We searched 14 cadmium-doped crystals for a substitution energy of 0.81 eV (tolerance 0.20 eV), calculating one candidate after another with PBE in the unnamed plane-wave code.

Previous calculations provide the distance to the site's neighbours for every candidate, listed below.

| candidate | crystal structure | defect | mean distance to neighbours (Å) |
|---|---|---|---|
| Al4Cu3 | C2/m | Cd-doped, cell of 35 atoms | 2.80 |
| AlIr | P3m1 | Cd-doped, −3% biaxial strain in the (0001) plane, cell of 32 atoms | 2.75 |
| ScAlMgO4 | R3m | Cd-doped, cell of 28 atoms | 2.13 |
| Li2Mg | Cmcm | Cd-doped, cell of 36 atoms | 3.13 |
| ScAlIn2N4 | P2/m | Cd-doped, −1% biaxial strain in the (001) plane, cell of 32 atoms | 2.34 |
| AlAg6Sn | Pmm2 | Cd-doped, cell of 32 atoms | 2.99 |
| Mg6AlSn | P-6m2 | Cd-doped, cell of 24 atoms | 3.14 |
| GaInTe2 | – | Cd-doped, sheet, cell of 36 atoms | 2.85 |
| CsCaCl3 | Cmmm | Cd-doped, −1.5% biaxial strain in the (110) plane, cell of 30 atoms | 2.66 |
| Mn3PdTe4 | C2/m | Cd-doped, cell of 32 atoms | 3.01 |
| Mg5Al3 | Amm2 | Cd-doped, cell of 64 atoms | 3.09 |
| Tl6BiSb5 | P-4m2 | Cd-doped, cell of 24 atoms | 2.86 |
| AlTlAsP | R3m | Cd-doped, cell of 32 atoms | 2.56 |
| In2Ni3S2 | R-3m | Cd-doped, cell of 28 atoms | 2.81 |

Earlier results for cadmium-doped crystals suggest that the substitution energy is mostly lower where the distance to the site's neighbours is larger, and the search uses this as a guide.

1. Starting with Cd-doped ScAlMgO4, we obtain 6.86 eV.
2. The result is above the target, so we moved to Cd-doped AlAg6Sn, whose distance to the site's neighbours is larger at 2.99 Å. It gives 0.09 eV.
3. From the last two runs, a linear estimate points to a distance to the site's neighbours of about 2.90 Å. Cd-doped Tl6BiSb5, with 2.86 Å, is closest among the rest and yields -0.15 eV.
4. For Cd-doped Tl6BiSb5 the value went the wrong way despite the rule of thumb, which shows that the distance to the site's neighbours does not decide everything. We carried on. Since the value falls short, we chose Cd-doped CsCaCl3, with a smaller distance to the site's neighbours of 2.66 Å, and obtained 4.04 eV.
5. A linear estimate from the last two points suggests a distance to the site's neighbours near 2.81 Å. The closest remaining candidate is Cd-doped In2Ni3S2, at 2.81 Å, giving 0.12 eV.
6. The last two results, taken on a straight line, point to a distance to the site's neighbours near 2.78 Å. Next is Cd-doped Al4Cu3, closest at 2.80 Å. It gives 0.68 eV.

That identifies the crystal sought, and no further candidates are needed.